How the pressure can bring HfPbSO2 (P4/mmm) to a wanted density

In this section I look for the pressure that brings the density of HfPbSO2 (P4/mmm) to 8.857 g/cm³, within 0.040 g/cm³, with calculations done in VASP at the PBE level. Only the settings 0, 3, 6, 9 and 12 GPa were available for the runs.

The first run, at 0 GPa, gives 8.451 g/cm³.
Physics gives a clear hint here: pressure raises the density. With the value too low, the next setting to try was 3 GPa, and it produced 8.668 g/cm³.
A linear estimate from the last two runs puts the target near 5.6 GPa, so I chose the nearest available setting, 6 GPa, where the result is 8.866 g/cm³.
This value is sufficiently close to the target, and so no further runs were needed.